Which crystal should we pick? The candidates are 10 crystals that contain zirconium. The goal is a density of 6.1 g/cm³, within 0.1 g/cm³. We compute the density of each candidate separately, with LAK in VASP 6.6.1.

Each candidate's mean atomic mass is known in advance. The table gives it:

```
candidate          structure  mean atomic mass (u)
Zr3GeSn2                  Cm                  97.3
BaSrZr2O6             P4/mmm                  50.3
Zr3CN                    R3c                  59.9
ZrAlNi2              Heusler                  58.9
Zr3GeO8                P-43m                  39.5
BaSrZrSnO6             F-43m                  53.1
ZrNiSi2               P4/mmm                  51.5
ZrHfPb2O6               I4mm                  78.0
CaZrO3      cubic perovskite                  35.9
ZrHfSi2O8               Immm                  37.8
```

Among crystals that contain zirconium, a higher mean atomic mass mostly goes with a higher density. This guides our choice.

1. Our first calculation is for BaSrZr2O6. It gives 5.6 g/cm³.
2. Since the value is too low, a crystal with a higher mean atomic mass is chosen next. This is ZrAlNi2, with 58.9 u, and it gives 6.7 g/cm³.
3. Draw a straight line through the last two results. It puts the target at a mean atomic mass of about 54.2 u. Of the candidates left, BaSrZrSnO6 comes nearest, at 53.1 u. It gives 6.1 g/cm³.

So this is the crystal that matches the target of 6.1 g/cm³. The search ends.